Matching a target volume per atom in Co4NiSi10 (R-3m) by varying the biaxial strain in the (10-10) plane

The question here is at which biaxial strain in the (10-10) plane the volume per atom of Co4NiSi10 (R-3m) reaches 12.891 Å³, within 0.020 Å³. We answer it with PET-OMAD-S calculations in UPET. The available settings for this search are 0, +0.8, +1.6 and +2.4 %, so the answer has to be taken from these alone.

We begin at 0 %, which yields 12.560 Å³. Because stretching a crystal usually gives it more volume, a result that is too low tells us which side of the range to try next. We therefore choose +1.6 % and obtain 12.782 Å³. A straight line through the last two runs reaches the target at about +2.39 %. The nearest available setting is +2.4 %, which gives 12.898 Å³. The result is close enough to the target of 12.891 Å³, and the search stops after three runs.